## Dependence of the mean nearest-neighbour distance of GaN (zinc blende) on the share of Ga replaced by Al

The aim is to find the share of Ga replaced by Al at which the mean nearest-neighbour distance of GaN (zinc blende) reaches 1.9170 Å, within 0.0030 Å. Calculations with SevenNet-l3i5+D3(BJ) in SevenNet 0.13.0 are used to answer this. Calculations are available only at the settings 0, 25, 50, 75 and 100 %.

At 0 %, the first calculation yields 1.9563 Å. First run: extreme setting, value too high. Only the settings on one side remain, so 25 % comes next. Result: 1.9171 Å. That result is within the tolerance, and the search is complete after two runs.